In this exercise, we look for the pressure at which Cu3Pt (Cu3Au type) has a volume per atom of 12.131 Å³, to within 0.040 Å³. The calculations use PET-OMAD-S in UPET. Keep in mind that runs exist for 0, 3, 6, 9 and 12 GPa only.

Starting at 0 GPa, we obtain 12.320 Å³. At this point the result is too high, and pressure lowers the volume per atom. The search therefore continues with 3 GPa, which yields 12.128 Å³. The result is within the tolerance, and the search is finished after two runs. By interpolation, the setting for exactly 12.131 Å³ is about 2.95 GPa.